Searching indium-doped crystals for a wanted change in volume per atom

Here is how I searched 11 indium-doped crystals for a change in volume per atom of 1.84 %, within 0.20 %. The runs used SevenNet-0 in SevenNet, one candidate at a time. Earlier calculations give the distance to the site's neighbours for each candidate:

| candidate | crystal structure | defect | mean distance to neighbours (Å) |
|---|---|---|---|
| Na6HgSb | P-6m2 | In-doped, cell of 48 atoms | 3.4714 |
| Si5Sn3 | R3m | In-doped, cell of 32 atoms | 2.6456 |
| Li5Tl2 | R-3m | In-doped, cell of 28 atoms | 3.0621 |
| YAl3B4O12 | R32 | In-doped, cell of 40 atoms | 1.9713 |
| SiC | Imm2 | In-doped, cell of 30 atoms | 2.2251 |
| Al3GaO6 | R3 | In-doped, cell of 40 atoms | 2.1492 |
| TiAl | P4/mmm | In-doped, cell of 32 atoms | 2.9236 |
| Mg2SiO4 | spinel | In-doped, cell of 28 atoms | 2.0509 |
| ZrHf2TiO8 | Pm | In-doped, cell of 24 atoms | 2.2657 |
| Mg5Te3Se2 | R-3m | In-doped, cell of 30 atoms | 3.0234 |
| CdHgTeSe | P3m1 | In-doped, cell of 36 atoms | 2.7940 |

Among indium-doped crystals, a larger distance to the site's neighbours mostly goes with a smaller change in volume per atom. That guides the choice here.

First up was In-doped SiC. The result was 3.17 %. The result was above the target. So I went to a larger distance to the site's neighbours and chose In-doped Si5Sn3 (2.6456 Å). That gave 0.14 %. The last two results, on a straight line, call for a distance to the site's neighbours near 2.4097 Å. Among the remaining crystals, In-doped ZrHf2TiO8 is closest with 2.2657 Å. Its result was 1.90 %. This one fits, so I stopped here.